# Search over biaxial strain in the (110) plane for a target volume per atom in Ni3Ag3Sn2 (P-4m2)

Which biaxial strain in the (110) plane gives Ni3Ag3Sn2 (P-4m2) a volume per atom of 15.88 Å³, within 0.01 Å³? Runs with PBE in VASP are used to find it. Runs are available only at -3, -2, -1 and 0 %.

Starting at 0 %, the calculation gives 15.95 Å³. The last result was too high. The next setting was chosen on the side indicated by a known effect. That effect is that stretching a crystal usually gives it more volume. With -2 %, the value is 15.88 Å³. This value lies close enough to the target of 15.88 Å³. The search is complete.